**Share of In replaced by Sc required for a target lattice parameter a in GaIn3N4 (Cm)**

Which share of In replaced by Sc brings the lattice parameter a of GaIn3N4 (Cm) to 11.1654 Å, within 0.0500 Å? PET-MAD-S 1.6+D3(BJ) calculations in UPET 0.3.1 are made at several settings to find out. The available settings are limited to 0, 33.3, 83.3 and 100 %.

Starting at 33.3 % gives a value of 12.4901 Å.

The value is above the target. To find the direction, a second run is made at 83.3 %, giving 11.1642 Å.

This lies within the tolerance of the target, so the search ends.